## Tuning the minimum direct gap of ZnSe (zinc blende) by pressure

Calculations with optB88-vdW, carried out in CP2K, are used to find the pressure that brings the minimum direct gap of ZnSe (zinc blende) to 1.088 eV, within 0.007 eV. Runs exist for 0, 0.5, 1 and 2 GPa only.

The search begins at 0 GPa, with a result of 1.049 eV. Too low a value at the very first setting, which lies at one end of the range, leaves settings on one side only. Of these, 0.5 GPa is tried next and gives 1.084 eV. The search is complete after two runs, since the result lies within the tolerance.